Task for MgZnO2 (Pmmn): tune the strain along [001] under uniaxial stress until the band gap hits 2.141 eV, within 0.010 eV. All runs use PBE in SIESTA. We take structures that were relaxed beforehand with r2SCAN, not with the method of these calculations. The only settings we can calculate are 0, +1.2, +2.4 and +3.6 %.

First run at +3.6 %: 2.005 eV. The first run sits at an end of the available settings and comes out too low. That leaves settings on one side only. Next is +1.2 %, which gives 2.138 eV. The result falls within the tolerance, and the search ends.